Biaxial strain in the (0001) plane required for a given basal-plane phonon-limited resistivity at 300 K of WC (WC type)

The objective is a basal-plane phonon-limited resistivity at 300 K of 12.96 μΩ cm for WC (WC type), to within 0.05 μΩ cm, by adjusting the biaxial strain in the (0001) plane. Each run is an r2SCAN calculation in the unnamed plane-wave code. Calculations are available only at the following settings: 0, +1, +2 and +3 %.

An initial run is made at +1 % and gives 13.21 μΩ cm. The value is too high, and one run alone does not indicate the direction of change. A second run at +2 % gives 13.53 μΩ cm.

Drawing a straight line through the two most recent results gives an estimate of about +0.2 %. At 0 %, the nearest setting available, the value is 12.98 μΩ cm. The result agrees with the target of 12.96 μΩ cm within the tolerance, so no further runs are needed.